Which biaxial strain in the (110) plane brings the mean nearest-neighbour distance of Sr3ZrHf2O9 (P4/mmm) to 2.2152 Å, within 0.0020 Å? The answer is sought with PBEsol in Quantum ESPRESSO. Calculations are available only at the following settings: -2.25, -1.5, -0.75 and 0 %.

The first run, at -2.25 %, gives 2.1925 Å. So far the result is too low. It is known that stretching a crystal usually moves its atoms apart. The search therefore continues with -1.5 % and obtains 2.2037 Å. Drawing a straight line through the last two results puts the target near -0.73 %. At the nearest setting, -0.75 %, the result is 2.2149 Å. That falls within the tolerance, which ends the search. It took three runs in total.

The runs described above are gathered here, with the earliest first.

```
strain (%)  mean nearest-neighbour distance (Å)
-2.25                                    2.1925
-1.5                                     2.2037
-0.75                                    2.2149
```